The task is to find the strain along [11-20] under uniaxial stress at which W2MoSnS8 (P3m1) has a density of 6.230 g/cm³, within 0.006 g/cm³, using r2SCAN+D3(BJ) in VASP. Calculations are available only at the following settings: -3, -2, -1 and 0 %.

At 0 %, the first run yields 6.120 g/cm³. It is known that stretching a crystal usually lowers its density. As the value is too low, the search moves to −2 % and obtains 6.193 g/cm³. By a linear estimate, the target lies at about −3.0 %. The next run uses the nearest available setting, −3 %, and gives 6.231 g/cm³. The target of 6.230 g/cm³ is thus met within the tolerance, and the search stops here.